# Tuning the minimum optical phonon frequency of CuPt (R-3m) by biaxial strain in the (0001) plane

For CuPt (R-3m), the question is which biaxial strain in the (0001) plane gives a minimum optical phonon frequency of 131.0 cm⁻¹, with a tolerance of 0.8 cm⁻¹. The runs use PET-MAD-S 1.6 in UPET 0.3.1. Calculations are available only at 0, +1, +2 and +3 %.

Starting at 0 %, the result is 116.0 cm⁻¹.
The search began at the end of the range of settings, where the result came out too low. This leaves settings on one side only. With +1 % the calculation gives 121.7 cm⁻¹.
The last two runs, joined by a straight line, point to about +2.6 %. The nearest setting on offer is +3 %. It gives 131.5 cm⁻¹.
This meets the target of 131.0 cm⁻¹ within the tolerance, which ends the search.